## Finding a crystal with a given electron affinity among films that contain oxygen

Our task is to find, among 15 films that contain oxygen, a crystal with an electron affinity of 3.4 eV, within 0.1 eV. Each candidate is calculated in turn with LDA, using VASP. The crystal structures used here had been relaxed beforehand with PBE.

Before starting, we list the band gap of each candidate, which is known from earlier calculations.

```
candidate        crystal structure                   film  band gap (eV)
ScTaO4(001)                   P2/c                  5.1 Å           2.81
Al2O3(100)                    C2/m                 11.6 Å           4.17
GeO2(110)                   rutile                 15.9 Å           1.18
WPbO4(001)                  I4_1/a                 12.3 Å           3.23
HfTiO4(010)                 P2_1/c                  9.5 Å           2.83
LaNbO4(001)                 I4_1/a                 11.7 Å           3.79
Ge2N2O(010)                 Cmc2_1                  8.8 Å           1.59
NaAuO2(100)                   C2/m                  6.0 Å           0.98
HfO2(110)                 I4_1/amd                  4.2 Å           2.73
ScInCdO4(11-20)                R3m                  8.7 Å           1.36
CdPdO2(110)                   Pmna                  7.0 Å           0.34
KAlMo2O8(10-10)              P-3m1                  9.7 Å           0.59
MgZnO2(11-20)                 P3m1                  9.9 Å           1.98
LiNbO3(10-11)                    –  9 Å, O at the surface           3.55
MgSn2O3(010)                P2_1/m                  4.0 Å           2.35
```

Our choice is guided by earlier results for films that contain oxygen, in which a larger band gap mostly went along with a smaller electron affinity.

The first candidate is LiNbO3(10-11), and the calculation gives an electron affinity of 4.1 eV. Since the result is too high, Al2O3(100) comes next. Its band gap of 4.17 eV is larger. The calculation gives 3.1 eV. The straight line through the two most recent results reaches the target at a band gap of about 3.98 eV. Choosing the nearest remaining crystal, LaNbO4(001) with 3.79 eV, we find 3.4 eV. This crystal thus meets the target of 3.4 eV within the tolerance, and the search is complete after three runs.